### On the choice of biaxial strain in the (0001) plane for a specified minimum direct gap in GaN (wurtzite)

The question is at which biaxial strain in the (0001) plane the minimum direct gap of GaN (wurtzite) reaches 3.174 eV, within 0.009 eV. It is answered by calculations with HSE06@PBE in GPAW 26.7.0. Before these calculations, the structures were relaxed with PBEsol. At settings other than -1, -0.5, 0, +0.5 and +1 %, no runs could be done.

The search begins at 0 %, where the result is 3.208 eV. The value lies above the target. To establish the direction of change, a further run is made at -0.5 %, which yields 3.244 eV. Drawing a straight line through the two most recent results gives an estimate of about +0.47 %. At the nearest available setting, +0.5 %, the value is 3.169 eV. With this value the tolerance is met, and the search is complete.